# Locating a target shortest interatomic distance for GaS (P6_3/mmc) by scanning the isotropic strain

This work finds, by PBEsol calculations with the unnamed code, the isotropic strain for which the shortest interatomic distance of GaS (P6_3/mmc) equals 2.280 Å to within 0.003 Å. We considered exclusively the values -5.24, -5.1, -2.72, -0.65 and 0 %.

We start at 0 % and obtain 2.315 Å. The value so far is too high. Since stretching the lattice lengthens the bonds, the next run uses -2.72 % and gives 2.282 Å. This lies within the tolerance of the target, so the search ends after two runs.